We search 12 crystals of space group P4/mmm for one with a density of 10.0 g/cm³ to within 0.2 g/cm³, computing each candidate in turn with MACE-MPA-0 in MACE. The table lists each candidate with its known mean atomic mass.

```
candidate	mean atomic mass (u)
Mn2TeSe	79.1
Sr2NbAlO6	39.1
Fe6PtSi	69.8
Co2NiPt	92.9
NbAlCo2	59.4
Cs2LaTa2O8	68.8
BaYAg2O5	58.0
K2TaSbO6	47.7
LaPbBi2	191.0
BaEuO2	80.3
NiIrSn4	121.0
Ba2SO	80.7
```

For crystals of space group P4/mmm, a higher density has mostly been found together with a higher mean atomic mass, and the selection relies on this.

1. Starting with Sr2NbAlO6, we obtain a density of 5.2 g/cm³.
2. To raise the result, the search moves to a higher mean atomic mass with NiIrSn4 (121.0 u), which gives 9.4 g/cm³.
3. The result falls short of the target. We turn to LaPbBi2, whose mean atomic mass is higher at 191.0 u, and obtain 10.0 g/cm³.

After three runs, LaPbBi2 satisfies the target with a value of 10.0 g/cm³.